We searched for the biaxial strain in the (001) plane that gave Mg5ZnO6 (C2/m) a volume per atom of 9.850 Å³, within 0.030 Å³. The calculations used SevenNet-0 in SevenNet 0.13.0. Runs were possible only at -2, -1, 0, +1 and +2 %.

The search began at 0 %, which gave 9.728 Å³.

We had a value that was too low. The physics was clear: stretching a crystal usually gives it more volume. So +1 % came next. Its result was 9.865 Å³. The target was 9.850 Å³, and this result fell within the tolerance. The search ended.